Screening of films that contain oxygen for a target electron affinity

This section describes a search among 11 films that contain oxygen for an electron affinity of 3.27 eV (tolerance 0.10 eV). Candidates were calculated sequentially with PBE in VASP. The atomic positions and cell parameters used were those obtained from a previous PBEsol relaxation. Each candidate's band gap is already known from earlier calculations, and the values are tabulated as follows.

```
candidate         crystal structure                     film  band gap (eV)
Mg3ZnO4(10-10)                    –  12 Å, Zn at the surface           2.17
ZnO(10-10)                 wurtzite                    8.4 Å           1.03
ScTaO4(001)                    C2/m                   19.5 Å           3.45
ZrGeO4(001)                  I4_1/a                   10.5 Å           3.93
Mg2ZnCdO4(11-20)               P3m1                    5.0 Å           1.85
PbO2(100)                      Pbcn                   10.1 Å           0.20
MgGeO3(100)                    C2/m                   18.5 Å           2.84
HfTiO4(100)                   I-4m2                    3.9 Å           3.72
MgO(10-10)                        –  12 Å, Mg at the surface           3.14
GeSnO4(010)                    Cmmm                    9.8 Å           0.96
LiGaO2(11-20)                  R-3m                    7.3 Å           2.46
```

Among films that contain oxygen, a larger band gap has in earlier results mostly gone with a smaller electron affinity. The selection of candidates was guided accordingly.

For PbO2(100), taken first, the result is 7.52 eV. This is too high, so a crystal with a larger band gap was chosen next: ScTaO4(001), with a band gap of 3.45 eV. It gives 3.23 eV. Its value matches the target of 3.27 eV within the tolerance, so this is the crystal being looked for.